### AlP (zinc blende): pressure for a specified mean nearest-neighbour distance

Task: find the pressure at which the mean nearest-neighbour distance of AlP (zinc blende) reaches 2.3695 Å, within 0.0020 Å. Calculations with r2SCAN in VASP answer this. The answer must come from runs at 0, 1.5, 3 and 6 GPa, since these are the only settings that can be computed.

The search begins at 6 GPa, with a result of 2.3238 Å.

Pressure usually brings the atoms closer together. As the value is too low, 1.5 GPa is the next setting to try. It gives 2.3571 Å.

The last two runs, joined by a straight line, meet the target at roughly −0.2 GPa. The next run is at 0 GPa: 2.3697 Å.

With this result inside the tolerance, the search ends. It took three runs.

The following table summarizes each run in the sequence in which it was carried out.

```
pressure (GPa)  mean nearest-neighbour distance (Å)
6                                            2.3238
1.5                                          2.3571
0                                            2.3697
```